### Worked exercise: finding the thickness of a film with (11-20) faces that gives AlAg (WC type) a chosen mean nearest-neighbour distance

The task is to find the thickness of a film with (11-20) faces that brings the mean nearest-neighbour distance of AlAg (WC type) to 2.740 Å, within 0.001 Å. Each run is a calculation with PBE in SIESTA. Only the settings 6, 7.4, 8.9 and 10.4 Å are available for the calculations.

Step 1: run at 7.4 Å. The value is 2.738 Å.
We are below the target. To find the direction, we make a second run at 10.4 Å. It yields 2.747 Å.
The results at 7.4 Å and 10.4 Å bracket the target. The next run is at 8.9 Å, between the two. This gives 2.740 Å.
The result agrees with the target 2.740 Å within the tolerance. We stop after three runs.